Picking out one of the crystals of two elements by its minimum direct gap

We're looking among 12 crystals of two elements for one with a minimum direct gap of 1.74 eV, give or take 0.10 eV. Each candidate is calculated with LDA (VWN) in FLEUR, one after the other. Just so it's clear, the relaxation of the structures was done earlier, with r2SCAN+D3(BJ).

What we already know for every candidate is the mean atomic mass, listed here.

```
candidate  structure  mean atomic mass (u)
SnS2            R-3m                  60.9
AuCl3         P2_1/c                  75.8
WSe2          P6_3mc                 113.9
HfS2          P2_1/m                  80.9
SO2             Aea2                  21.4
BeS            P-3m1                  20.5
ZnSe          P4/nmm                  72.2
MoS2             R3m                  53.4
InTe           P-6m2                 121.2
RuS2            Pnnm                  55.1
HgI2        P4_2/nmc                 151.5
HfS2            Pa-3                  80.9
```

Among crystals of two elements, a higher mean atomic mass has mostly gone with a smaller minimum direct gap in earlier results, so we can use the mean atomic mass as a guide.

We start with AuCl3, and its minimum direct gap comes out at 1.18 eV. The value is below the target, so we move to RuS2, with its lower mean atomic mass of 55.1 u. It gives 1.53 eV. A straight line through the last two results puts the target at a mean atomic mass of about 42.7 u. Of the crystals left, MoS2 comes nearest with 53.4 u, and it gives 1.70 eV. This result falls within the tolerance, which makes this crystal the one being looked for.